Using PBEsol in VASP 6.6.1, we calculated the linear thermal expansion coefficient at 300 K for one candidate at a time in order to find which of 14 crystals that contain scandium reaches 9.7 ×10⁻⁶/K within 0.2 ×10⁻⁶/K.

The Debye temperature of each candidate, as obtained in earlier calculations, appears in the table below.

```
candidate              elastic Debye temperature (K)
Sc2NiPdSb2 (P-4m2)                             358.5
ScVO4 (Cmcm)                                   520.3
Sc7Ti (P-6m2)                                  384.8
ScInO3 (P6_3/mmc)                              479.8
Sc3InB (Pm-3m)                                 440.6
ScAlN2 (P4/mmm)                                996.5
Sc3PbB (Pm-3m)                                 418.2
ScHfCo4Si4 (Cmmm)                              536.0
CaScGeH (P-6m2)                                343.9
ScB2C2 (P4/mbm)                                942.0
YScAlN3 (P3m1)                                 731.4
ScPdSi (Pnma)                                  409.0
ScNiBi (half-Heusler)                          319.2
Sc3Ag2Ir (P-3m1)                               274.1
```

The selection relied on a trend seen in earlier results for crystals that contain scandium, in which a higher Debye temperature usually accompanies a smaller linear thermal expansion coefficient at 300 K. The search started with ScInO3, yielding 5.8 ×10⁻⁶/K. Since the value was too low, Sc3Ag2Ir was calculated next, its Debye temperature of 274.1 K being lower. The result was 12.1 ×10⁻⁶/K. Joining the last two results by a straight line gives a Debye temperature of approximately 352.5 K for the target. The candidate nearest to this, Sc2NiPdSb2 (358.5 K), returned 9.7 ×10⁻⁶/K. As the value lies within the tolerance, this is the crystal sought, found after three runs.